For MgO (rock salt), we look for the shear strain between [001] and [110] that gives a minimum direct gap of 4.61 eV, to within 0.01 eV. Each run is a PBEsol calculation in VASP 6.6.1. The choice is restricted to 0, +1.12, +2.25 and +3.38 %, since these are the only settings at which a run can be made.

We begin at 0 % and obtain 4.65 eV. Starting at an end of the range gave a value that was too high. That leaves a single direction to search in, and the next choice is +1.12 %. It yields 4.61 eV. We have our answer: +1.12 %, giving 4.61 eV. It took two runs to get there.